This workflow looks for the strain along [010] under uniaxial stress that brings the density of TaMoN2 (C2/m) to 12.30 g/cm³, allowing a deviation of 0.01 g/cm³, and answers the question with PET-MAD-S 1.6 calculations in UPET. The available settings are -2.4, -1.6, -0.8 and 0 %, and runs at any other setting are not possible.

A first calculation at 0 % yields 12.15 g/cm³.
It is known that stretching a crystal usually lowers its density. With the value so far too low, the workflow continues on the side this indicates and calculates −0.8 %, which yields 12.20 g/cm³.
A linear estimate based on the last two runs gives about −2.40 %, and the run at the nearest available setting, −2.4 %, results in 12.30 g/cm³.
With this, the target of 12.30 g/cm³ is met within the tolerance, and no further runs are needed.